### Density as the selection criterion among crystals that contain oxygen

The aim was to find which of 13 crystals that contain oxygen had a density of 4.5 g/cm³, within 0.2 g/cm³. The density was calculated for one candidate at a time with PET-OMat-S in UPET.

Known values of the mean atomic mass for the candidates were as follows.

| candidate | structure | mean atomic mass (u) |
|---|---|---|
| HfNb2VO8 | Pmmm | 45.27 |
| ZrHfW2N4O4 | Cm | 63.12 |
| BaHfCuO4 | I4mm | 63.34 |
| MgMnC2O6 | R-3 | 19.93 |
| AlRuSb2O6 | C2/m | 46.76 |
| KLaCr2O6 | P4/mmm | 37.80 |
| Sc2GaInCd2O8 | C2/m | 44.80 |
| SiO2 | Cc | 20.03 |
| TiNbVO6 | Cm | 31.97 |
| Li4MnCo3O8 | C2/m | 24.22 |
| Sr2CaTeO6 | C2/m | 43.89 |
| WMoO6 | Pmm2 | 46.97 |
| MoTe2O9 | Cmmm | 41.26 |

Among crystals that contain oxygen, a higher mean atomic mass had mostly gone with a higher density in earlier results. The search used this as a guide, within crystals that contain oxygen only.

1. Candidate 1, AlRuSb2O6, gave a density of 6.4 g/cm³.
2. Since the value exceeded the target, TiNbVO6 was chosen for its lower mean atomic mass of 31.97 u. Its result was 4.4 g/cm³.

This was the crystal sought, and the search for 4.5 g/cm³ ended after two runs.